## Screening crystals of three elements for a desired minimum direct gap

Calculations with rMS-RPBEl in VASP are used to find, among 8 crystals of three elements, a crystal with a minimum direct gap of 0.30 eV, within 0.07 eV. The candidates are treated one at a time. The calculations were performed on crystal structures that had first been relaxed with r2SCAN. Values of the mean atomic mass, available beforehand for every candidate, are collected in the table below.

| candidate | mean atomic mass (u) |
|---|---|
| AlGa4P5 (R3m) | 46.07 |
| LaNiBi (half-Heusler) | 135.53 |
| AlGa4As5 (R3m) | 68.05 |
| AlGa4N5 (R3m) | 37.59 |
| HfGeO4 (Pmn2_1) | 52.52 |
| TiGeO4 (Pmn2_1) | 30.75 |
| MgTa2O6 (Cmmm) | 53.58 |
| AlGa4Sb5 (R3m) | 91.47 |

Earlier results for crystals of three elements show that those with a higher mean atomic mass mostly have a smaller minimum direct gap. This tendency guides the choice of candidates here.

1. The search begins with AlGa4As5, for which the calculation gives 0.88 eV.
2. The result is above the target, which points to a crystal with a higher mean atomic mass. For AlGa4Sb5, with a mean atomic mass of 91.47 u, the value obtained is 0.26 eV.

The target is met by AlGa4Sb5, at 0.26 eV, after two runs in total.